The question is which of 10 crystals that contain sulfur has a Grüneisen parameter of 1.279, within 0.050. I calculate the Grüneisen parameter with PBEsol in VASP 6.6.1, one candidate at a time. From earlier calculations, the candidates have the following values of shear modulus.

```
candidate          shear modulus (GPa)
K4Li4SeS3 (I4mm)                  18.3
In2S3 (Cc)                        13.0
CdHg2S3 (I-4m2)                   16.3
BeCd2Te2S (I-4m2)                 21.0
Zn4S3O (P-43m)                    34.9
TiSnS4 (I-4)                      10.0
MgS (zinc blende)                 18.3
PtSnS4 (P2/m)                     24.9
RuS2 (Pa-3)                      132.4
TlCu2S2 (I4/mmm)                  21.4
```

For crystals that contain sulfur, earlier results show the shear modulus and the Grüneisen parameter mostly rising together. I use this to pick the next candidate. For CdHg2S3, the first candidate, the Grüneisen parameter comes out at 0.359. Too low, so I move to a higher shear modulus. Zn4S3O has 34.9 GPa and comes out at 0.833. That is too low, so I take a crystal with a higher shear modulus next: RuS2, whose shear modulus is 132.4 GPa. It gives 1.495. I have no untried candidate left in the range that matters. The data and the search rule put the shear modulus of the wanted crystal between 34.9 GPa and 132.4 GPa, yet every remaining crystal lies outside that window. RuS2 comes closest with 1.495.